## Finding the biaxial strain in the (001) plane that gives AlGa3AsP3 (Cm) a wanted density

The task in this entry is to find the biaxial strain in the (001) plane at which the density of AlGa3AsP3 (Cm) comes to 3.82 g/cm³, with a tolerance of 0.01 g/cm³. I use PET-OMat-S in UPET. Calculations can be done at -1.5, 0, +1.5 and +3 % and at no other settings.

I start at 0 % and obtain 3.89 g/cm³. With the value too high at this point, I use the fact that stretching a crystal usually lowers its density. Accordingly I run +1.5 % next, which gives 3.82 g/cm³. This result lies close enough to 3.82 g/cm³, and the search ends after two runs.